**Searching crystals of space group P-43m for a target elastic constant C12**

The question is which of 13 crystals of space group P-43m has an elastic constant C12 of 31.36 GPa, within 2.00 GPa. We calculate the elastic constant C12 one candidate at a time with PBEsol in VASP 6.6.1.

Here is the volume per atom of each candidate, taken from earlier calculations:

```
candidate  volume per atom (Å³)
TaCu3S4                    20.1
Ta3SiC4                    13.0
B4SbAs3                    14.7
Rb4HfSe4                   36.7
K4SnS4                     29.8
Al4AsP3                    21.0
Si3Ge5                     21.6
Cs4SnS4                    36.9
Cs4TiSe4                   39.4
Rb4SnS4                    33.0
Mn4Se3S                    23.4
AlIn3Sb4                   33.2
SiGe7                      22.7
```

Within crystals of space group P-43m, the elastic constant C12 is mostly lower when the volume per atom is larger, based on earlier results. We lean on that here.

We start with Al4AsP3. Its elastic constant C12 is 63.25 GPa. The result is above target, so a larger volume per atom is called for. K4SnS4 has 29.8 Å³ and comes out at 11.32 GPa. Linear estimate from the last two results: a volume per atom of about 26.4 Å³. Among the candidates left, Mn4Se3S is closest (23.4 Å³) and gives 31.53 GPa. This is the crystal we were looking for, so the search stops after three runs.